Matching a set value of transverse speed of sound in a screen of crystals of space group I4/mmm

The search concerned 10 crystals of space group I4/mmm. A transverse speed of sound of 3.411 km/s, with a tolerance of 0.040 km/s, was to be found, and the candidates were calculated one at a time at the PBEsol level with VASP 6.6.1.

For each candidate, the mean nearest-neighbour distance was determined in earlier calculations. These values are listed in the following table.

```json
[
  {"candidate": "Ca2ZnN2", "mean nearest-neighbour distance (Å)": 2.04},
  {"candidate": "NbNi2Si2", "mean nearest-neighbour distance (Å)": 2.34},
  {"candidate": "Zr2N2O", "mean nearest-neighbour distance (Å)": 2.03},
  {"candidate": "ZrCu2Si2", "mean nearest-neighbour distance (Å)": 2.42},
  {"candidate": "BaBe2As2", "mean nearest-neighbour distance (Å)": 2.53},
  {"candidate": "Mg2Ag", "mean nearest-neighbour distance (Å)": 2.83},
  {"candidate": "LuPd2Si2", "mean nearest-neighbour distance (Å)": 2.50},
  {"candidate": "TlPd3", "mean nearest-neighbour distance (Å)": 2.80},
  {"candidate": "TaMo2", "mean nearest-neighbour distance (Å)": 2.73},
  {"candidate": "NbAs2", "mean nearest-neighbour distance (Å)": 2.75}
]
```

For crystals of space group I4/mmm, it was found earlier that the transverse speed of sound is mostly lower where the mean nearest-neighbour distance is larger. This trend is used in selecting candidates.

For NbNi2Si2, calculated first, the result was 3.526 km/s. The value exceeds the target. Accordingly, ZrCu2Si2, whose mean nearest-neighbour distance is larger at 2.42 Å, was calculated next and yielded 3.397 km/s. This crystal is therefore the one that was sought, and the search is ended.